Using r2SCAN+D3(BJ) in the unnamed plane-wave code, we calculated the volume per atom for one candidate at a time in order to find which of 14 crystals that contain antimony reaches 29.8 Å³ within 0.8 Å³. The candidates and their known mean atomic masses are listed in the table below.

| candidate | structure | mean atomic mass (u) |
|---|---|---|
| Sr3LiSbO6 | R-3c | 44 |
| GaInSb2 | P-4m2 | 107 |
| GaInSb2 | P3m1 | 107 |
| ScSbTe2Se | R3m | 100 |
| Al4GeSb2Te | I-42m | 69 |
| GaInSb2 | R3m | 107 |
| Sb2Se3 | Pnma | 96 |
| AlSbO3 | R3m | 39 |
| CaOs4Sb12 | Im-3 | 133 |
| Sb2TeSe2 | R-3m | 106 |
| Mg2Bi3SbO12 | Cmm2 | 55 |
| BiSbTeSe2 | Cm | 123 |
| Mg2BiSb3O12 | Cmm2 | 45 |
| Ca2TaSbO6 | I4/m | 48 |

Earlier data for crystals that contain antimony suggest that the mean atomic mass and the volume per atom vary together: where the mean atomic mass is higher, the volume per atom is mostly larger as well. The choice of candidates followed this pattern.

1. The initial candidate was GaInSb2 (P3m1), whose volume per atom came out at 31.5 Å³.
2. To lower the value, a candidate with a lower mean atomic mass was selected. ScSbTe2Se, with 100 u, gave 29.2 Å³.

This crystal thus satisfies the target of 29.8 Å³ and concludes the search.